Problem: at which strain along [001] under uniaxial stress does the mean nearest-neighbour distance of NaCoO2 (Pmmn) reach 2.0041 Å, within 0.0008 Å? We answer this with calculations using MACE-MPA-0+D3(BJ) in MACE. The allowed settings are -1, 0, +1 and +2 %, and no others.

The first run is at -1 %. It gives 1.9934 Å.

The value so far is too low. We know that stretching a crystal usually moves its atoms apart. This tells us which side to search. The next setting is +1 %, and it gives 2.0045 Å.

This is within the tolerance. The search ends here.